**Finding the share of Sb replaced by As that gives GaAlSb2 (Cm) a chosen transverse speed of sound**

Using PET-OMAD-S in UPET, we look for the share of Sb replaced by As at which GaAlSb2 (Cm) has a transverse speed of sound of 2.73 km/s, give or take 0.02 km/s. Only the settings 0, 25, 50, 75 and 100 % can be used for runs.

A first run at 50 % yields 2.62 km/s.

The value is too low. With only one run we cannot tell the direction, so we try 100 % next and get 2.86 km/s.

A straight line through the last two runs reaches the target at about 73 %. The nearest setting available is 75 %, which gives 2.73 km/s.

The result is within the tolerance, which ends the search.